At which biaxial strain in the (001) plane does Al8Se5S3 (Pm) reach a density of 3.05 g/cm³, within 0.01 g/cm³? We settle this with PBE+D3(BJ) calculations done in the unnamed plane-wave code. The setup allows runs at 0, +0.8, +1.6 and +2.4 % only, and nothing in between.

The search begins at +0.8 %, with a result of 3.09 g/cm³. Our current value was too high. Physics helps here: stretching a crystal usually lowers its density. That fixes the side of the next setting, +1.6 %, and the run there gave 3.05 g/cm³. That meets the target of 3.05 g/cm³ within the tolerance, which ends the search after two runs.